The question was at which share of Ni replaced by Co the formation energy of VNi4Mo (C2/m) comes to -0.09 eV/atom, within 0.01 eV/atom. We answered it with PBE calculations in VASP 6.6.1. The calculations are limited to 0, 25, 50, 75 and 100 %.

The initial run at 75 % resulted in -0.05 eV/atom. The result exceeded the target. A second run at 25 % was needed to see which way to move, and it gave -0.13 eV/atom. From the last two runs, a linear estimate puts the target at about 50 %. The run at the nearest setting, 50 %, yielded -0.09 eV/atom. This lies within the tolerance of the target value. No further runs are needed.